My aim in this section is to find the strain along the line at right angles to a shortest lattice vector under uniaxial stress at which WMoS4 (single layer) attains a band gap of 1.74 eV, to within 0.01 eV. The calculations were done with PBEsol, using GPAW. Calculations are available only at the following settings: -0.75, 0, +0.75 and +1.5 %.

I started the search at 0 %, where the value comes out as 1.80 eV.

The result exceeds the target. To learn which way to proceed, I ran a second calculation at +1.5 %, with the result 1.74 eV.

With this result inside the tolerance, no further runs are needed. The search took two runs.